**Finding the strain along [001] under uniaxial stress that gives GaP (zinc blende) a chosen band gap**

The aim is to find the strain along [001] under uniaxial stress at which GaP (zinc blende) has a band gap of 1.41 eV, within 0.01 eV. The runs were made with PW91 in FLEUR MaX-R8.1. The crystal structures had been relaxed with PBEsol before these calculations. Calculations can be run only at the settings 0, +1.2, +2.4 and +3.6 %, so the answer has to be taken from among these values.

The first run, at 0 %, gives 1.58 eV. The first run used a setting at one end of the available range, and its result was too high. Only settings on one side of it remain, so the next run uses +2.4 %, which gives 1.45 eV. Drawing a straight line through the two latest points puts the target at roughly +3.1 %. At +3.6 %, the nearest available setting, the result is 1.39 eV. Between +2.4 % and +3.6 %, two neighbouring settings, the result passes the target of 1.41 eV, yet neither run lands within the tolerance. The best available setting is +3.6 %, which gives 1.39 eV. Joining the two results with a straight line suggests about +3.2 %.